### A search over biaxial strain in the (0001) plane for a chosen density of Si4SnC5 (P3m1)

This search concerned the biaxial strain in the (0001) plane needed for Si4SnC5 (P3m1) to reach a density of 4.28 g/cm³, within 0.01 g/cm³. The density was calculated with PBEsol, using GPAW 26.7.0. The calculations were restricted to the settings -0.75, 0, +0.75 and +1.5 %, and no other values were accessible.

Starting at 0 %, the first result was 4.23 g/cm³. The value so far was too low. Since stretching a crystal usually lowers its density, the next run used −0.75 %, which gave 4.28 g/cm³. The result lay within the tolerance of the target, so the search for 4.28 g/cm³ was complete after two runs.